Going through crystals of space group R3m that contain carbon to match a shear modulus

Here we have 12 crystals of space group R3m that contain carbon, and we want the one whose shear modulus is 74.1 GPa, give or take 5.0 GPa. The shear modulus of each candidate gets calculated with PBEsol in the unnamed code, one after the other.

Here is the volume per atom for every candidate, taken from earlier calculations:

| candidate | volume per atom (Å³) |
|---|---|
| ZrTiVC2 | 12.23 |
| NbVBC | 10.33 |
| GaMo2C | 12.92 |
| VMoC2 | 11.81 |
| Ti7TaC4 | 13.09 |
| ZrTaNbVC4 | 10.82 |
| MoSiC2 | 11.47 |
| TaWMoC2 | 11.83 |
| TiNbC | 13.35 |
| Nb3CN | 12.47 |
| WSiC2 | 11.51 |
| VWCS | 11.91 |

Earlier results for crystals of space group R3m that contain carbon show that those with a larger volume per atom mostly have a lower shear modulus, so we use that to choose.

First up is MoSiC2, at 99.2 GPa. The value is too high. A crystal with a larger volume per atom is taken next, TaWMoC2 (11.83 Å³), and gives 142.9 GPa. That didn't go as expected. With TaWMoC2 we landed further from the target, so clearly the volume per atom isn't all that matters. Since the value is too high, we turn to Ti7TaC4, with a larger volume per atom of 13.09 Å³. The result is 71.9 GPa. So the search is over, since this crystal is the one being looked for.